Calculations with PBEsol in VASP are used to find the biaxial strain in the (110) plane at which Zr3Au (Pm-3n) attains a mean nearest-neighbour distance of 2.76 Å, to within 0.01 Å. Runs can be carried out at -3, -2, -1 and 0 %, and at no other setting.

At -1 %, the initial run gives 2.79 Å. The value obtained so far is too high. Since stretching a crystal usually moves its atoms apart, the next run uses -2 %, which gives 2.78 Å. Continuing in the same direction, the next run at -3 % gives 2.76 Å. With 2.76 Å at -3 %, the target of 2.76 Å is reached after three runs.